This section looks for the share of Ga replaced by B that gives AlGa2InP4 (Amm2) a volume per atom of 17.40 Å³, allowing a tolerance of 0.20 Å³. The calculations were carried out with r2SCAN in the unnamed code. The calculations were limited to the settings 0, 25, 50, 75 and 100 %. Any answer therefore refers to one of these values rather than to a point in between.

Starting at 100 % gives a value of 16.86 Å³. The first run used the setting at one end of the available range, and the value it gave was too low. This meant that only the settings on one side of it were left to try, so the next run used 75 %, which gave 18.01 Å³. Although 17.40 Å³ falls between the results for the adjacent settings 75 % and 100 %, neither result is within the tolerance, so no suitable setting was found. The best available is 100 %, which gives 16.86 Å³. A linear estimate between the two places the target at about 88 %.